**Searching crystals of the WC type for a chosen maximum zone-centre phonon frequency without LO shift**

To find which of 13 crystals of the WC type reached a maximum zone-centre phonon frequency without LO shift of 476.96 cm⁻¹, within 10.00 cm⁻¹, candidates were calculated singly with PBE in CP2K 2026.2.

Earlier calculations had already given the mean nearest-neighbour distance of each candidate, as listed below.

```
candidate,mean nearest-neighbour distance (Å)
TaP,2.5377
AlW,2.7663
InCd,3.2966
HfAl,2.9946
AlPt,2.6278
WGe,2.5905
AlIn,3.1718
MoC,2.2035
RuSi,2.4800
TaAs,2.6309
MoN,2.1923
AlCo,2.4731
ZnAl,2.8139
```

Earlier results for crystals of the WC type showed that those with a larger mean nearest-neighbour distance mostly had a lower maximum zone-centre phonon frequency without LO shift, and this guided the choice.

The search began with ZnAl, which gave 212.42 cm⁻¹. That was too low, so the next candidate had a smaller mean nearest-neighbour distance: MoN, with 2.1923 Å. It gave 480.50 cm⁻¹. With that result, the search had found its crystal after two runs.